### Locating the share of Sc replaced by In at which Sc5AlN6 (P2/m) reaches a target mean nearest-neighbour distance

This section describes a search: at which share of Sc replaced by In does the mean nearest-neighbour distance of Sc5AlN6 (P2/m) come to 2.2132 Å, within 0.0010 Å? The calculations were done with r2SCAN, using VASP 6.6.1. For this question the available settings are 0, 40, 60, 80 and 100 %. Intermediate values cannot be run.

The search begins at 0 %, with a result of 2.1971 Å.

Since the first run, at the very edge of the range, fell short of the target, the search could only move one way. The run at 40 % followed and returned 2.2052 Å.

Following a straight line through the last two runs leads to roughly 80 %. The closest available setting, 80 %, yields 2.2162 Å.

A linear estimate from the last two runs puts the target near 69 %. We run at 60 %, the closest setting available, and get 2.2113 Å.

This search finds no suitable setting. The results for 60 % and 80 % lie on opposite sides of 2.2132 Å, and neither is within the tolerance. The nearer is 60 %, at 2.2113 Å. If the result changes linearly between them, the target corresponds to about 68 %.